### Searching crystals of space group R3m for a chosen maximum zone-centre phonon frequency without LO shift

Among 10 crystals of space group R3m, one with a maximum zone-centre phonon frequency without LO shift of 207 cm⁻¹, within 9 cm⁻¹, is wanted. The calculations are done with PBE+D3(BJ) in VASP, candidate by candidate.

The bulk modulus of each candidate is known from earlier calculations and is listed below.

```
candidate,bulk modulus (GPa)
MoAsBr,57.2
WSeS,62.5
GaSe,31.4
MoSe2,56.3
HgPbSe2,24.5
Cd2AsBr,29.1
ZnSiN2,180.2
Bi2TeSeS,39.0
ScAsTe2Se,51.8
MoSeS,60.4
```

Among crystals of space group R3m, earlier results suggest that the maximum zone-centre phonon frequency without LO shift is mostly higher when the bulk modulus is higher. The search makes use of this trend.

For MoSe2, the first candidate, the calculated maximum zone-centre phonon frequency without LO shift is 346 cm⁻¹.

The value lies above the target. We therefore choose a crystal with a lower bulk modulus, namely GaSe (31.4 GPa), which gives 303 cm⁻¹.

That is too high. Moving to a lower bulk modulus, we take HgPbSe2, whose bulk modulus is 24.5 GPa. Its result is 169 cm⁻¹.

Since the result is below the target, we look for a higher bulk modulus. Cd2AsBr, at 29.1 GPa, gives 208 cm⁻¹.

The search ends here, as this crystal matches what we were looking for.